### Searching among crystals of space group R3m for a target effective hole mass

We have 12 crystals of space group R3m and want one with an effective hole mass of 1.43 mₑ, give or take 0.07 mₑ. The effective hole mass is obtained from r2SCAN calculations in GPAW, for one candidate after another.

The following table collects the band gap of the candidates, as found in earlier calculations.

| candidate | band gap (eV) |
|---|---|
| Zn3CdTeSe3 | 1.31 |
| KClO3 | 5.44 |
| NbCu3Te3Se | 1.08 |
| ZrSi3GeSnN8 | 1.41 |
| Zn3CdSeS3 | 1.99 |
| NbAg3Te3Se | 1.16 |
| Na2Li2TeSe | 2.70 |
| KNbS3 | 0.73 |
| AlGa3AsP3 | 1.68 |
| K2BrClO6 | 4.65 |
| AlGa3P3N | 0.37 |
| NbAu3Te3Se | 1.13 |

For crystals of space group R3m, previous results suggest that the effective hole mass is mostly larger where the band gap is larger. The choice is guided by this. Our first choice is Zn3CdTeSe3. Its effective hole mass is 0.28 mₑ. Since this falls short, we choose a candidate with a larger band gap, namely Na2Li2TeSe (2.70 eV). Its result is 0.67 mₑ. The linear estimate from the last two results places the target near a band gap of 5.41 eV. The closest remaining candidate is KClO3, at 5.44 eV, which yields 2.48 mₑ. The result lies above the target. We therefore move to K2BrClO6, with a smaller band gap of 4.65 eV, and obtain 2.02 mₑ. It is worth recording where this search finishes. The bounds on the band gap are 2.70 eV and 4.65 eV, fixed by the results so far and by the guiding rule, and no untried crystal falls between them. The best we managed was 2.02 mₑ, for K2BrClO6, after four runs in total.